In this exercise, the biaxial strain in the (0001) plane is varied until the volume per atom of W2Mo2Se5S3 (P3m1) lies within 0.06 Å³ of 18.10 Å³. The volume per atom is calculated with GFN1-xTB in tblite 0.8.0. The settings that can be run are -3, -2, -1 and 0 %, and nothing in between.

At 0 %, the first run gives 18.56 Å³. So far the result is too high, and it is known that stretching a crystal usually gives it more volume. The search therefore continues with −1 % and obtains 18.24 Å³. That moved in the right direction, though not far enough. Going further, to −2 %, gives 17.92 Å³. No setting meets the tolerance. The target of 18.10 Å³ lies between the results for −2 % and −1 %, two neighbouring settings, but neither is close enough. The closer one is −1 %, with 18.24 Å³. A straight line between the two results reaches 18.10 Å³ at about −1.4 %.